Selecting from crystals of space group Pmn2_1 by volume per atom

This search goes through 13 crystals of space group Pmn2_1 to find one with a volume per atom of 15.330 Å³ within 0.800 Å³. The calculations use PBE in VASP 6.6.1, one crystal at a time. The following table lists the candidates together with their known mean atomic mass.

```json
[
  {"candidate": "Tm2Ni7AsP3", "mean atomic mass (u)": 71},
  {"candidate": "AlHO2", "mean atomic mass (u)": 15},
  {"candidate": "InHO2", "mean atomic mass (u)": 37},
  {"candidate": "Ta2VN3", "mean atomic mass (u)": 76},
  {"candidate": "CdPbS2", "mean atomic mass (u)": 96},
  {"candidate": "ZnCdO2", "mean atomic mass (u)": 52},
  {"candidate": "NiPdGe2", "mean atomic mass (u)": 78},
  {"candidate": "CuAgAs2S2", "mean atomic mass (u)": 64},
  {"candidate": "PtIrSi2", "mean atomic mass (u)": 111},
  {"candidate": "Cs2InAuI6", "mean atomic mass (u)": 134},
  {"candidate": "Co2SeC", "mean atomic mass (u)": 52},
  {"candidate": "AlGaInSbAs2", "mean atomic mass (u)": 81},
  {"candidate": "GaHO2", "mean atomic mass (u)": 26}
]
```

Earlier results for crystals of space group Pmn2_1 show that those with a higher mean atomic mass mostly have a larger volume per atom. This guides the choice of the next candidate.

A first calculation, for Ta2VN3, yields 10.259 Å³.

Since the value is too low, the next candidate is CdPbS2, with a higher mean atomic mass of 96 u. Its result is 26.902 Å³.

Following a straight line through the last two results, the target should lie near a mean atomic mass of 82 u. The closest remaining candidate, AlGaInSbAs2 at 81 u, gives 27.738 Å³.

Contrary to the rule of thumb, AlGaInSbAs2 lies further from the target than before. So the mean atomic mass does not decide alone, and we go on. Since the value is too high, the next candidate is NiPdGe2, with a lower mean atomic mass of 78 u. Its result is 15.249 Å³.

It matches the target of 15.330 Å³ within the tolerance, and the search stops after four runs.